**Screening crystals of space group R-3m by degree of spin polarisation near the Fermi level**

I look for a degree of spin polarisation near the Fermi level of 73.41 %, within 2.00 %, among 8 crystals of space group R-3m. The calculations are done with optB88-vdW in SIESTA, one crystal at a time. The table below lists the mean nearest-neighbour distance of every candidate, taken from earlier calculations.

<table>
<tr><th>candidate</th><th>mean nearest-neighbour distance (Å)</th></tr>
<tr><td>CoNi</td><td>2.47</td></tr>
<tr><td>Zr2FePd3</td><td>2.71</td></tr>
<tr><td>LiTiS2</td><td>2.51</td></tr>
<tr><td>FeCl2</td><td>2.48</td></tr>
<tr><td>CrMoN2</td><td>2.10</td></tr>
<tr><td>NaTiS2</td><td>2.58</td></tr>
<tr><td>CuCl2</td><td>2.46</td></tr>
<tr><td>Zr2FeNi3</td><td>2.59</td></tr>
</table>

Earlier results for crystals of space group R-3m show that those with a larger mean nearest-neighbour distance mostly have a lower degree of spin polarisation near the Fermi level. I use this to guide my choice.

The first candidate is CuCl2. It gives 86.19 %. That is too high, so I turn to a crystal with a larger mean nearest-neighbour distance: LiTiS2, at 2.51 Å. It gives 20.35 %. Drawing a straight line through the two latest points, I expect the target at a mean nearest-neighbour distance of about 2.47 Å. I take CoNi, at 2.47 Å, the nearest one left, and obtain 72.42 %. That is within the tolerance, so this is the crystal I was looking for.